## Crystals of space group P6_3/mmc: which one has the wanted band gap

Among 10 crystals of space group P6_3/mmc, one with a band gap of 1.616 eV is sought, within 0.020 eV. The candidates are calculated one by one with WC in Elk. The input structures had been relaxed with PBEsol.

For every candidate, the mean atomic mass is already available. The list follows.

```
candidate	mean atomic mass (u)
Na2MgPb	69
K3P	37
LiH	4
HgTe	164
Na3P	25
Nb4AlC3	54
MgIn2Pb	115
ScN	29
Li3P	13
LaGaPb	139
```

For crystals of space group P6_3/mmc, earlier data link mean atomic mass and band gap in opposite directions. A higher mean atomic mass mostly comes with a smaller band gap. The search follows this link.

Candidate one is LaGaPb. Its calculated band gap is 0.000 eV. This lies below the target. Next is LiH, whose mean atomic mass is lower, at 4 u. Its result is 1.619 eV. This matches the target of 1.616 eV within the tolerance. The search ends with this crystal.